Finding a prescribed density of states near the Fermi level within crystals that contain niobium

Which of 11 crystals that contain niobium has a density of states near the Fermi level of 0.56 states/eV per atom, to within 0.02 states/eV per atom? To answer this, the density of states near the Fermi level is calculated for one candidate at a time, with PBE in Elk. The calculations use structures that had previously been relaxed with r2SCAN.

For each candidate we already know the mean atomic mass, as listed below.

| candidate | structure | mean atomic mass (u) |
|---|---|---|
| Nb3Sn | Pm-3n | 99 |
| NbHg | Pmma | 147 |
| NbRh | Pmma | 98 |
| HfNbC | R3m | 94 |
| NbAg | P4/nmm | 100 |
| TaNbN2 | P4/mmm | 75 |
| TaNbN | P4/nmm | 96 |
| Nb2CN | P4/mmm | 53 |
| NbN | rock salt | 53 |
| HfNbCN | P4/mmm | 74 |
| TaNbC2 | P-6m2 | 74 |

Since earlier results for crystals that contain niobium show the density of states near the Fermi level mostly to be higher when the mean atomic mass is higher, the candidates are chosen with this in mind.

For the first candidate, NbAg, the density of states near the Fermi level comes out at 0.80 states/eV per atom.

That is too high, so the next candidate is a crystal with a lower mean atomic mass: TaNbN2, whose mean atomic mass is 75 u. It gives 0.47 states/eV per atom.

The result is below the target. We therefore move to a higher mean atomic mass and take TaNbN (96 u), which gives 0.57 states/eV per atom.

This crystal is therefore the one we were looking for, and no further candidates need checking.